### Which of the crystals that contain silicon has the wanted mean nearest-neighbour distance?

Using PBEsol in VASP 6.6.1, we calculate the mean nearest-neighbour distance of 16 crystals that contain silicon one at a time until one comes to 2.358 Å, within 0.040 Å.

The mean atomic mass of each candidate is already known and is listed below.

\begin{tabular}{lrr}
\hline
candidate & structure & mean atomic mass (u) \\
\hline
SiCO4 & Cmmm & 17 \\
Si5SnN8 & I-4 & 27 \\
ZrTiCo4Si4 & C2/m & 49 \\
NbWSi4 & F222 & 65 \\
Si5Sn7 & Pm & 81 \\
SiGeO4 & P2 & 27 \\
ZrHfTi2Si4Ge4 & P2 & 64 \\
Pt4Si3Ge & Pmn2\_1 & 117 \\
Mo3SiO4 & Imm2 & 47 \\
ZrNiPt2Si4 & Pm & 82 \\
TaNi2PtSi4 & Pm & 76 \\
SiGeSn2Se4S4 & C2 & 65 \\
W3MoSi7Ge & Cm & 76 \\
PdPt5SiGe2 & Amm2 & 139 \\
ZrCo6Si2Sn4 & P-6m2 & 75 \\
Si2GeSnC2 & I-4m2 & 45 \\
\hline
\end{tabular}

Earlier results for crystals that contain silicon show that those with a higher mean atomic mass mostly have a larger mean nearest-neighbour distance, and we use this to guide the choice.

1. Si5Sn7 goes first, with a mean nearest-neighbour distance of 2.537 Å.
2. That is too high, so next comes a crystal with a lower mean atomic mass: ZrHfTi2Si4Ge4, whose mean atomic mass is 64 u. It gives 2.597 Å.
3. The rule of thumb fails for ZrHfTi2Si4Ge4, whose result lies further from the target. So the mean atomic mass is not all that counts. We continue. To bring the result down, we choose Si2GeSnC2, whose mean atomic mass is lower at 45 u. The calculation gives 2.072 Å.
4. From the last two results, a straight line reaches the target at a mean atomic mass of about 55 u. We take ZrTiCo4Si4 (49 u), the nearest remaining candidate, and get 2.321 Å.

This crystal meets the target of 2.358 Å within the tolerance, which ends the search after four runs.